The question addressed here is which of 15 crystals that contain arsenic has a minimum direct gap of 2.60 eV, within 0.06 eV. The minimum direct gap is calculated with LDA in GPAW for one candidate at a time. Structural relaxation had been performed earlier with r2SCAN, and the resulting crystal structures were used as they were.

For all candidates the mean atomic mass is known in advance, as the following table shows.

| candidate | mean atomic mass (u) |
|---|---|
| Ga7As6P (R3) | 69.2 |
| Al6Sb5As (Cm) | 70.5 |
| Ga6AsP5 (C222) | 54.0 |
| FeAsSe (P2_1/c) | 69.9 |
| Al4Ga2As3P3 (Pm) | 47.1 |
| ZrIrAs (half-Heusler) | 119.5 |
| Al3Sb2As (Imm2) | 66.6 |
| Li2ScAsS4 (C2/m) | 32.7 |
| AlGa2As2P (Imm2) | 57.9 |
| Na6SbAsO8 (P23) | 28.9 |
| LiAl3As2Se2 (P-4m2) | 49.5 |
| Mg2Sb3AsO12 (Cmm2) | 37.8 |
| AlAs (Pa-3) | 51.0 |
| Al5Ga3As8 (P1) | 59.0 |
| Ga2InAs2P (Imm2) | 72.5 |

Earlier results for crystals that contain arsenic show that those with a higher mean atomic mass mostly have a smaller minimum direct gap, and this trend guides the choice of candidates. The first crystal calculated is Ga2InAs2P, which gives 0.29 eV. The result lies below the target, so the next candidate should have a lower mean atomic mass. This is Na6SbAsO8, whose mean atomic mass is 28.9 u, and it yields 2.56 eV. This time the result, 2.56 eV for Na6SbAsO8, meets the target, and two runs were needed in all.